This section seeks the biaxial strain in the (010) plane for which ZnPdO2 (Pmna) attains a volume per atom of 12.671 Å³, allowing a deviation of 0.010 Å³. The volume per atom is calculated with PBE using VASP. Runs were possible at -2, -1, 0, +1 and +2 % only, and the discussion below is confined to these settings.

At 0 %, the initial calculation yields a value of 12.575 Å³.

At +1 %, the calculation gives 12.624 Å³. This setting was selected because the preceding value was too low and because stretching a crystal usually gives it more volume.

Drawing a straight line through the two most recent results, the target would be met at approximately +2.0 %. The calculation is therefore made at +2 %, the nearest available setting, and gives 12.667 Å³.

The result agrees with the target of 12.671 Å³ to within the tolerance, so no further runs are required.